I tried to identify which of 15 crystals of space group P3m1 has a Young's modulus matching 300 GPa within 20 GPa. For this I ran PET-OMat-S calculations in UPET, one candidate at a time.

The table below lists the mean nearest-neighbour distance of each candidate, taken from earlier calculations.

\begin{tabular}{lr}
\hline
candidate & mean nearest-neighbour distance (Å) \\
\hline
Ti8Al2C3N3 & 2.20 \\
SiC2 & 1.72 \\
CoCu2AuSn4 & 2.61 \\
Zr2HfTaFe8 & 2.58 \\
GaB2Sb2As & 2.27 \\
Mg3Zn2CdS6 & 2.42 \\
BaSrZnAs2 & 2.92 \\
KNaSn7 & 3.19 \\
TiNb2MoN4 & 2.19 \\
ZrHf3Mn8 & 2.57 \\
FeCo3Pt2 & 2.53 \\
NiIrRu2 & 2.59 \\
Co7Ir3 & 2.51 \\
ZnCoO2 & 2.00 \\
MgCd5Te3Se3 & 2.73 \\
\hline
\end{tabular}

My choice was guided by a trend in earlier results for crystals of space group P3m1: those with a larger mean nearest-neighbour distance mostly have a lower Young's modulus.

My first calculation was for ZrHf3Mn8, with a result of 110 GPa. Since the result was below the target, I moved to a smaller mean nearest-neighbour distance and tried TiNb2MoN4 (2.19 Å), which gave 489 GPa. The straight line through the two most recent results meets the target at a mean nearest-neighbour distance of about 2.38 Å. The nearest candidate still left was Mg3Zn2CdS6 (2.42 Å), which gave 59 GPa. From a linear estimate based on the last two results, the target should lie near a mean nearest-neighbour distance of 2.29 Å. The closest remaining candidate was GaB2Sb2As, at 2.27 Å, which gave 90 GPa. The value was too low. I therefore picked Ti8Al2C3N3, with a smaller mean nearest-neighbour distance of 2.20 Å, and got 311 GPa. So this is the crystal I was searching for, and I stopped at this point.